At what share of Te replaced by Se does the mean nearest-neighbour distance of PdTe2 (CdI2 type) reach 2.71 Å, within 0.01 Å? Calculations with PET-OMAD-S in UPET answer this. Each run must use one of the listed settings. These are 0, 37.5, 50, 87.5 and 100 %.

The first run, at 100 %, gives 2.52 Å. Because the first run sat at the end of the range and came out too low, only one side can be searched. 87.5 % is tried next. It yields 2.53 Å. The change helped, but the target is not reached yet. Next is 50 %, further along. It gives 2.60 Å.

That step went the right way, but not far enough. So 37.5 %, further on, comes next. It gives 2.61 Å. Right direction, too short a step. We go on to 0 % and get 2.71 Å. Close enough. The target of 2.71 Å is reached, and the search ends after five runs.